The question is at which thickness of a hydrogen-capped film with (100) faces the electron affinity of SiGe (Pmma) reaches 2.91 eV, within 0.03 eV. This is answered by calculations with PBE in GPAW. Only a fixed set of settings can be used for the runs, namely 4, 5.9, 7.9 and 9.9 Å.

The first run, at 9.9 Å, gives 3.44 eV.

7.9 Å was taken next, giving 3.33 eV. This follows because the first run, made at an extreme setting, was too high, so only settings on one side were left.

The change was in the right direction but too small, so the next run was made further on, at 5.9 Å. This gives 3.20 eV.

The last step went the right way but not far enough, so 4 Å is tried next. It gives 2.92 eV.

This falls within the tolerance, so the search is complete after four runs.

The runs are summarized in the following table, in chronological order.

\begin{tabular}{lr}
\hline
thickness (Å) & electron affinity (eV) \\
\hline
9.9 & 3.44 \\
7.9 & 3.33 \\
5.9 & 3.20 \\
4 & 2.92 \\
\hline
\end{tabular}